This example asks at which biaxial strain in the (001) plane the band gap of Sc2AlInN4 (P2/m) equals 1.373 eV, to within 0.006 eV. We answer it by calculations in VASP with revTPSS. Before these calculations, the structures had been relaxed with another method, LDA. Calculations are available only at the following settings: -1.5, -1, -0.5 and 0 %.

At 0 %, the first calculation gives 1.405 eV. Since the first run already sat at one end of the range of settings and its value was too high, the remaining candidates all lie on one side of it. Of these, -0.5 % comes next, and it gives 1.374 eV. This lies close enough to the target, and we stop here.